Matching a required maximum zone-centre phonon frequency without LO shift within a set of crystals of space group P2/m

Among 12 crystals of space group P2/m, one is sought whose maximum zone-centre phonon frequency without LO shift equals 701.50 cm⁻¹ within 20.00 cm⁻¹. The candidates are calculated one after the other with r2SCAN in the unnamed code. For each candidate, the volume per atom has already been calculated. The values are as follows.

```
candidate	volume per atom (Å³)
ScVMo2	16.1
WMo3	15.7
LuYF6	14.2
SrCu2N2	14.0
FeRuSe4	17.5
Ge3C	17.6
NaScZn4P4	17.7
TiTaNb2C4	11.0
FeRuS4	14.5
LiLaZrTiO6	12.5
Al5Cu	15.1
Ge3Sn	25.8
```

Among crystals of space group P2/m, the maximum zone-centre phonon frequency without LO shift has in earlier results mostly fallen as the volume per atom rises, and the search is guided accordingly.

The search begins with Al5Cu. Its maximum zone-centre phonon frequency without LO shift is calculated to be 359.58 cm⁻¹. The value is too low. Taking TiTaNb2C4 next, whose volume per atom is 11.0 Å³ and thus smaller, gives 716.39 cm⁻¹. The search is thus complete: this crystal meets the requirement within the tolerance.